The task is to find the strain along [0001] under uniaxial stress at which Li2TaNbO6 (R-3) has a minimum direct gap of 3.427 eV, within 0.006 eV, using rSCAN in VASP 6.6.1. The crystal structures come from an earlier relaxation with PBEsol. The choice is limited to -3.6, -2.4, -1.2 and 0 %, since runs are possible only there.

Starting at −2.4 %, the value is 3.409 eV. Too low, but a single run gives no direction. A second run at 0 % gives 3.444 eV.

By a straight line through the last two points the target lies at about −1.2 %. The run at −1.2 %, nearest to it, gives 3.427 eV. This meets the target of 3.427 eV within the tolerance after three runs.